Using PBE in GPAW 26.7.0, I searched for the pressure at which AlIn2N3 (Cmc2_1) has a density of 6.11 g/cm³, within 0.03 g/cm³. Only the settings 0, 5, 10 and 20 GPa are open to calculation here.

At 0 GPa, the first run gives 5.91 g/cm³. So far the value is too low. Since pressure raises the density, I moved to 10 GPa, which gives 6.28 g/cm³. Drawing a straight line through the last two points puts the target at about 5.4 GPa. At 5 GPa, the closest available setting, the result is 6.10 g/cm³. This is within the tolerance, so I ended the search here.